# BaAlGeH (P3m1): reaching a target phonon-limited hole mobility at 300 K by varying the biaxial strain in the (0001) plane

Search for BaAlGeH (P3m1): at what biaxial strain in the (0001) plane is the phonon-limited hole mobility at 300 K equal to 170 cm²/(V s), within 4 cm²/(V s)? Each run is a PBEsol calculation in Quantum ESPRESSO. The mobility also draws on other calculations: HSE06 bands from VASP, and GGA electron–phonon couplings from Quantum ESPRESSO. Runs are available only at -2, -1, 0, +1 and +2 %.

First run: 0 %, giving 164 cm²/(V s). The value is below the target. With one run the direction is not known, so the second run is at +1 %. Result: 158 cm²/(V s). By a straight line through the last two results, the target lies near −1.0 %. So the next run is at −1 %. It gives 173 cm²/(V s). This is within the tolerance. The search ends.